## Identifying a crystal with a prescribed defect formation energy among point defects in crystals that contain bismuth

To find a crystal among 8 point defects in crystals that contain bismuth whose defect formation energy equals 2.108 eV within 0.080 eV, we calculated the defect formation energy candidate by candidate using PET-OMAD-S+D3(BJ) in UPET. For each candidate, the maximum shift of a host atom obtained in earlier calculations is given in the table below.

```
candidate,crystal structure,defect,max. shift of a host atom (Å)
SnBiSbTe4,–,"Bi-on-Sb antisite, sheet, cell of 28 atoms",0.08
PbBi4Te7,P-3m1,"Pb-on-Bi antisite (site 1 of 2), cell of 36 atoms",0.04
BiSb3Te6,R3m,"Te vacancy (site 2 of 6), cell of 29 atoms",0.16
Bi6TeSe5,P3m1,"Se-on-Bi antisite (site 1 of 6), cell of 36 atoms",0.06
BiSb3Te4S2,R3m,"Te vacancy (site 3 of 4), cell of 29 atoms",0.39
BiSbTe2Se,R3m,"Te interstitial, cell of 36 atoms",1.59
BiSb3Te5Se,–,"Bi-on-Te antisite (site 3 of 5), sheet, cell of 20 atoms",0.32
Bi3Te2Se,P3m1,"Se vacancy (site 2 of 2), cell of 35 atoms",0.26
```

The choice of candidates was guided by earlier results for point defects in crystals that contain bismuth, in which a larger maximum shift of a host atom mostly goes together with a higher defect formation energy.

The initial calculation, for the Te vacancy in BiSb3Te6, gives 1.479 eV.

As the value lies below the target, the search continued with the Te vacancy in BiSb3Te4S2, which has a larger maximum shift of a host atom of 0.39 Å and gives 1.652 eV.

The value falls short of the target, and we therefore selected the Te interstitial in BiSbTe2Se, whose maximum shift of a host atom of 1.59 Å is larger. Its calculation gives 2.150 eV.

The crystal thus meets the target of 2.108 eV within the tolerance and is the one the search was aimed at.